Which biaxial strain in the (0001) plane gives Sn2SeS3 (R-3m) the wanted in-plane stress

For Sn2SeS3 (R-3m), the biaxial strain in the (0001) plane is changed until the in-plane stress comes to −1.050 GPa, within 0.200 GPa. Method: PBEsol. Program: the unnamed code. Runs are available only at -2.4, -1.2, +1.2 and +2.4 %.

Run 1 at +1.2 % gives 0.995 GPa. The value is too high, and more stretching needs more tensile stress. So −2.4 % comes next. It gives −2.358 GPa. A linear estimate from the last two runs puts the target at about −1.0 %. The next run is at −1.2 %, the nearest setting. Result: −1.115 GPa. This meets the target of −1.050 GPa. No further runs.